The strain normal to the plane of MgCdGe2P4 (I-4) should come to -1.438 %, within 0.300 %. Runs with PBEsol in Quantum ESPRESSO 7.5 search for the biaxial strain in the (001) plane that gives it. Settings are limited to -2.4, -1.2, +1.2 and +2.4 %.

A first run at -1.2 % yields 1.513 %.

Because a crystal that is stretched in a plane usually gets thinner across it, a value that is too high points to +2.4 % as the next setting. It gives -3.190 %.

A straight line through the two latest runs hits the target at about +1.1 %. At +1.2 %, the nearest available setting, the result is -1.563 %.

With -1.563 % at +1.2 %, the target is reached after three runs.